The aim is to find, among 10 crystals that contain copper, one with a maximum zone-centre phonon frequency without LO shift of 622.1 cm⁻¹, within 20.0 cm⁻¹. Candidates are calculated one by one with r2SCAN+D3(BJ) in the unnamed plane-wave code. From earlier calculations, the mean nearest-neighbour distance values are as follows.

| candidate | structure | mean nearest-neighbour distance (Å) |
|---|---|---|
| CuAu2PS4 | I-4 | 2.207 |
| Cu2GeCl6 | R-3 | 2.233 |
| BaCu2O2 | I4_1/amd | 1.981 |
| GaCuO2 | P6_3/mmc | 1.879 |
| TaCu3Se4 | P-43m | 2.434 |
| CuScO2 | R-3m | 1.890 |
| AlInCu2O4 | P-3m1 | 1.891 |
| MgCuBi | half-Heusler | 2.732 |
| ZnCu2SiS4 | Pmn2_1 | 2.189 |
| CuBS2 | I-42d | 2.018 |

Earlier results for crystals that contain copper show that those with a larger mean nearest-neighbour distance mostly have a lower maximum zone-centre phonon frequency without LO shift. This guides the choice.

1. First calculated: ZnCu2SiS4, at 525.7 cm⁻¹.
2. Too low. The next choice is BaCu2O2, whose mean nearest-neighbour distance is smaller at 1.981 Å. It yields 616.0 cm⁻¹.

This is the crystal that was looked for, after two runs.